### YCuO2 (P6_3/mmc): setting the transverse strain by changing the strain along [0001] under uniaxial stress

This search looks for the strain along [0001] under uniaxial stress at which the transverse strain of YCuO2 (P6_3/mmc) comes to 0.294 %, within 0.060 %. Each run uses r2SCAN+D3(BJ)-ATM in the unnamed code. Only the values -1.6, -0.8, +0.8 and +1.6 % can be sampled in the calculations.

The starting point is −1.6 %. It gives 0.595 %. The last value was too high. It is known that a crystal that is stretched in one direction usually shrinks across it. This points to +0.8 % as the next setting. The run gave −0.285 %. From a straight line through the last two points, the target lies at about −0.78 %. The run at −0.8 % gives 0.293 %. This value is close enough to the target. The search is complete after three runs.